## Search over pressure for a specified lattice parameter a of Ti2NiMo3 (Cm)

This entry records a search for the pressure at which Ti2NiMo3 (Cm) has a lattice parameter a of 9.171 Å, to within 0.005 Å. All runs use PBE in CP2K. Only the settings 0, 1.5, 3 and 6 GPa were available for the calculations.

The initial run at 1.5 GPa returned 9.252 Å. It is known that pressure usually shortens the lattice parameters. As the present value is too high, the search moved to 3 GPa, which gave 9.224 Å. A linear estimate from the last two results places the target near 5.8 GPa. The run at 6 GPa, the closest setting available, gave 9.171 Å. The result agrees with the target of 9.171 Å within the tolerance, so no further runs are needed. The search took three runs.

For reference, all runs are collected in the following table in chronological order.

| pressure (GPa) | a (Å) |
|---|---|
| 1.5 | 9.252 |
| 3 | 9.224 |
| 6 | 9.171 |